Calculations with r2SCAN in the unnamed code are used to find the thickness of a film with (010) faces that gives PbO2 (Pbcn) a band gap of 0.379 eV, with a tolerance of 0.020 eV. Runs are available at 5.9, 8.9, 11.9 and 14.8 Å and at no intermediate or further settings.

Starting at 11.9 Å, the calculated value is 0.473 eV. Because the value is too high and one point does not give the direction, the next run is at 8.9 Å. The result is 0.576 eV. The value moved away from the target. The next run is therefore at 14.8 Å, on the opposite side, and gives 0.388 eV. The result is within the tolerance, which ends the search. In total, three runs were needed.